### Search among crystals of three elements for a given minimum direct gap

The question is which of 10 crystals of three elements has a minimum direct gap of 2.557 eV, within 0.100 eV. I calculate the minimum direct gap with optB88-vdW in VASP 6.6.1, one candidate at a time. All structures used here had already been relaxed with PBE. The mean atomic mass of each candidate is known in advance, as listed here.

| candidate | structure | mean atomic mass (u) |
|---|---|---|
| RbAlH4 | I-4m2 | 19 |
| InBO3 | R-3c | 35 |
| GaBO3 | R-3c | 26 |
| ZrSiC2 | P6_3mc | 36 |
| ZrSi3O8 | P-4m2 | 25 |
| Sc5InN6 | C2/m | 35 |
| AlBO3 | R-3c | 17 |
| NbAsO5 | Cc | 35 |
| ZrTiO4 | P-4m2 | 34 |
| RbBiO2 | R-3m | 82 |

Earlier results for crystals of three elements show that those with a higher mean atomic mass mostly have a smaller minimum direct gap. This relation guides the choice among the candidates.

1. First run: GaBO3, giving 3.857 eV.
2. The value lies above the target, which points to a higher mean atomic mass. The next candidate is ZrSiC2, with 36 u, and it yields 0.925 eV.
3. Linear estimate from the last two results: a mean atomic mass of about 30 u. Nearest remaining candidate: ZrTiO4, with 34 u. Result: 2.420 eV.

After three runs, I have no candidate to propose. The results and the rule I followed point to a mean atomic mass between 26 u and 34 u for the wanted crystal, yet every untried candidate lies outside that range. Of the crystals computed, ZrTiO4 came closest, with 2.420 eV.